Finding a crystal with a target formation energy among crystals of space group Amm2

In this example we have 15 crystals of space group Amm2 and want to find one whose formation energy is -2.4218 eV/atom, within 0.0900 eV/atom. The formation energy is calculated for one candidate at a time, using PBEsol in Quantum ESPRESSO 7.5. Earlier calculations have already provided the volume per atom for every candidate, as shown in the table below.

```
candidate,volume per atom (Å³)
Au4SiPbP4,19.8
Zn4Te2SeS,24.2
GaIn3As3P,26.1
Zr2Ru3MoSi3,14.9
BaSrTa2O6,13.2
AlGaIn2Sb3As,30.0
Hf2NiCu,16.1
TaNbVCN2,10.6
MgSiSb2O8,12.6
MgSiP2O8,10.3
Li5PS4Cl2,18.1
WMoO5,13.1
Ta2VCN2,10.9
Mn3Ga2Fe3,11.4
Sc2Zn2CdPt,17.3
```

Earlier work on crystals of space group Amm2 shows a trend that helps here, since a larger volume per atom tends to come with a higher formation energy. Following this trend, we can pick the next candidate more sensibly.

We begin with Au4SiPbP4, whose formation energy comes out as -0.0308 eV/atom. Since the result is too high, the next candidate should have a smaller volume per atom. MgSiP2O8, at 10.3 Å³, gives -2.3613 eV/atom. With this result we have found the crystal we were after, and no further calculations are needed. In total, the search for -2.4218 eV/atom took two runs.